The task: find, among 10 crystals that contain tellurium, a crystal whose band gap is 2.718 eV, within 0.070 eV. Each candidate gets its own HISS+SOC calculation in the unnamed code. The calculations start from crystal structures that r2SCAN has already relaxed. Below we list the mean atomic mass of the candidates, known beforehand.

| candidate | structure | mean atomic mass (u) |
|---|---|---|
| Hg2Pb2TeSe3 | Fmm2 | 148 |
| ZnTe | wurtzite | 96 |
| Be5CdTe6 | P31m | 77 |
| ZnTe | R3m | 96 |
| CdTe | wurtzite | 120 |
| Mg2Cd2HgTe5 | R3m | 111 |
| ZnCd2Te3 | Cmc2_1 | 112 |
| Al2CuAgTe4 | I-4 | 92 |
| Cu2HgGeTeSeS2 | Cm | 84 |
| Hg2Pb2Te3Se | Fmm2 | 160 |

The choice follows a trend seen in earlier results for crystals that contain tellurium. Those with a higher mean atomic mass mostly have a smaller band gap.

We begin the search with ZnTe (R3m) and obtain 2.319 eV. The value is too low. Next comes Cu2HgGeTeSeS2, whose mean atomic mass of 84 u is lower, and it gives 1.014 eV. Contrary to the rule of thumb, Cu2HgGeTeSeS2 takes us further from the target. Clearly, the mean atomic mass is not all that counts. We need a higher value, so we choose Be5CdTe6, with a lower mean atomic mass of 77 u. Its result is 2.687 eV. This crystal meets the requirement, and we end the search.